Among 10 crystals of space group I4mm, a crystal is sought whose formation energy is -2.499 eV/atom, to within 0.090 eV/atom. For this purpose the formation energy is calculated candidate by candidate with PBEsol using SIESTA 5.4.2.

Values of the mean nearest-neighbour distance are available from earlier calculations for all candidates and are summarised in the following table.

```
candidate      mean nearest-neighbour distance (Å)
Cu2Au2BiSb                                  2.7074
ZrHf3CN3                                    2.2567
NbWO5                                       1.8737
ZrMoO5                                      1.8662
Hf3TiCN3                                    2.2050
SrPtGe3                                     2.6612
CrAlMo                                      2.5482
ScZr2HfCu4Si8                               2.5326
VWO5                                        1.8132
ZrW3Si7Ge                                   2.6412
```

Earlier results for crystals of space group I4mm show that those with a larger mean nearest-neighbour distance mostly have a higher formation energy. This is used to guide the choice of candidates. A value of -0.397 eV/atom results for ZrW3Si7Ge, the first candidate. Since the value exceeds the target, a candidate with a smaller mean nearest-neighbour distance is chosen, namely ZrMoO5 (1.8662 Å). The calculation yields -2.465 eV/atom. The result lies within the tolerance of the target, so this is the crystal that was looked for, and the search is concluded after two runs.